Finding a crystal with a target energy above the bulk among sheets that contain molybdenum

Out of 9 sheets that contain molybdenum, which has an energy above the bulk of 0.410 J/m², within 0.004 J/m²? I computed candidates one after another with rev-vdW-DF2 in CP2K 2026.2. Each candidate's layer spacing, from earlier calculations:

\begin{tabular}{lrr}
\hline
candidate & form & layer spacing (Å) \\
\hline
WMoSe3S & 2 layers & 6.4631 \\
MoSe2 & 4 layers & 6.5371 \\
ReMoSe2S2 & 2 layers & 6.3659 \\
WMoSe2S2 & 2 layers & 6.3465 \\
WMoO6 & 2 layers & 7.1121 \\
MoO3 & 2 layers & 7.1438 \\
W2MoSe2S4 & 2 layers & 6.3627 \\
MoS2 & 4 layers & 6.1428 \\
WMoTe4 & 3 layers & 7.1484 \\
\hline
\end{tabular}

Going by past results for sheets that contain molybdenum, those with a larger layer spacing mostly show a lower energy above the bulk, and the candidate is chosen accordingly.

1. Starting with MoO3: 0.331 J/m².
2. Too low. A smaller layer spacing should help, so the next candidate is MoSe2, with a layer spacing of 6.5371 Å. It gives 0.407 J/m².

So this one matches 0.410 J/m², and the search ends here.